On the biaxial strain in the (0001) plane needed for a given density in ScGaBi2O6 (R-3)

Calculations with PBEsol in VASP are used to find at which biaxial strain in the (0001) plane the density of ScGaBi2O6 (R-3) comes to 8.49 g/cm³, within 0.02 g/cm³. Runs could be performed at -3, -2, -1 and 0 % and at no other settings.

Starting at 0 %, the value obtained is 8.24 g/cm³. The value so far was too low. Since stretching a crystal usually lowers its density, the next run moved to −2 %, which gave 8.48 g/cm³. The result falls within the tolerance, which concluded the search.